# Search over pressure for a target band gap of SrSnS3 (R3m)

It is to be determined at which pressure the band gap of SrSnS3 (R3m) is 0.36 eV, with a tolerance of 0.01 eV. rev-vdW-DF2 calculations in VASP are used for this. The choice of setting is confined to 0, 1.5, 3, 4.5 and 6 GPa, as runs cannot be performed anywhere else.

A first run was made at 4.5 GPa, giving 0.40 eV.

The result is too high. Since one run does not show which way to go, a second run was made at 3 GPa, giving 0.37 eV. As the target is reached within the tolerance, the search is stopped. Two runs were made in all.